Crystals that contain chlorine screened for a target bulk modulus

The aim is to identify, among 10 crystals that contain chlorine, one whose bulk modulus equals 39 GPa within 1 GPa. Each candidate is calculated separately in VASP using PBEsol. Earlier calculations provide the mean nearest-neighbour distance for every candidate, as given in the following table.

| candidate | structure | mean nearest-neighbour distance (Å) |
|---|---|---|
| Ag4Br3Cl | Pm-3m | 2.811 |
| CsSrBr2Cl | Pm | 3.044 |
| Ca3AsCl3 | Pm-3m | 2.846 |
| NaAgBrCl | R3m | 2.790 |
| Bi2Cl5F | I4/mmm | 2.528 |
| Na4I3Cl | Pm-3m | 3.122 |
| CsPbBr2Cl | P4/mmm | 3.108 |
| CsGeBrCl2 | P4/mmm | 2.852 |
| Cs3BrCl2 | P-6m2 | 3.479 |
| K2SnCl6 | Fm-3m | 2.679 |

The search is guided by earlier results for crystals that contain chlorine: in these, a larger mean nearest-neighbour distance is mostly accompanied by a lower bulk modulus.

CsPbBr2Cl is taken as the starting candidate, and its bulk modulus is found to be 23 GPa. With the value too low, NaAgBrCl is chosen next for its smaller mean nearest-neighbour distance of 2.790 Å. The calculation returns 34 GPa. From the last two results, a linear estimate suggests a mean nearest-neighbour distance of about 2.645 Å. The nearest candidate still available is K2SnCl6, with a mean nearest-neighbour distance of 2.679 Å. It returns 15 GPa. Contrary to expectation, K2SnCl6 gives a value further from the target. The mean nearest-neighbour distance is evidently not the only factor, and the search proceeds. With the value too low, Bi2Cl5F is chosen next for its smaller mean nearest-neighbour distance of 2.528 Å. The calculation returns 40 GPa. With this result inside the tolerance, the crystal sought has been found after four runs.